## Finding the right defect formation energy among indium vacancies

Which of 10 indium vacancies had a defect formation energy of 7.7 eV, within 0.2 eV? The defect formation energy was calculated for one candidate at a time with PET-OMat-S+D3(BJ) in UPET. Previous calculations supplied the starting point, namely the outward shift of the neighbours of each candidate, listed here.

```
candidate   crystal structure                                      defect  mean outward shift of neighbours (Å)
YSc2InN4                I-4m2                In vacancy, cell of 31 atoms                                 0.098
Ga3InS4                  P3m1                In vacancy, cell of 31 atoms                                 0.098
AlInSbAs                  R3m                In vacancy, cell of 27 atoms                                -0.388
InTe                 P6_3/mmc                In vacancy, cell of 31 atoms                                -0.758
Ga3InP4                   R3m                In vacancy, cell of 31 atoms                                -0.371
AlGa2InO6                  R3                In vacancy, cell of 39 atoms                                 0.084
GaIn3TeSe3               P3m1  In vacancy (site 1 of 3), cell of 31 atoms                                -0.768
Al3InAs4                  R3m                In vacancy, cell of 31 atoms                                -0.445
Al3InO6                    R3                In vacancy, cell of 39 atoms                                 0.073
AlInCdO4                  R3m                In vacancy, cell of 27 atoms                                 0.187
```

Previous calculations on indium vacancies had shown a tendency for the defect formation energy to be higher when the outward shift of the neighbours was larger. That tendency guided which candidate came next. The calculation for the In vacancy in GaIn3TeSe3, the first candidate, gave 2.2 eV. That was too low, so the next candidate had a larger outward shift of the neighbours: the In vacancy in Al3InO6, with 0.073 Å. It gave 7.7 eV. With that result, the search had found its crystal after two runs.